Crystals of space group P-3m1: search for a set Young's modulus

Among 11 crystals of space group P-3m1, a crystal with a Young's modulus of 58.7 GPa, within 10.0 GPa, was sought. Candidates were calculated one after another with SevenNet-0 in SevenNet. The mean nearest-neighbour distance of each candidate was known from earlier calculations and is listed in the table below.

| candidate | mean nearest-neighbour distance (Å) |
|---|---|
| Nb8CN7 | 2.20 |
| BaSr2Nb3O9 | 2.22 |
| Ce2YO3 | 2.45 |
| TiTaNbC3 | 2.21 |
| Nb2VCN2 | 2.14 |
| Ni3PtSi2 | 2.39 |
| HfTi2N3 | 2.17 |
| Rb2PtC2 | 2.18 |
| Ba2TiNbTe6 | 3.01 |
| CrPdSb2 | 2.76 |
| ZrWN2 | 2.22 |

Earlier results for crystals of space group P-3m1 had shown that those with a larger mean nearest-neighbour distance mostly had a lower Young's modulus. This guided the choice of candidates.

First, Ce2YO3 was calculated, giving 162.2 GPa. This was too high, so a crystal with a larger mean nearest-neighbour distance came next: CrPdSb2, with 2.76 Å. It gave 53.1 GPa. With this result, the crystal that had been sought was found after two runs.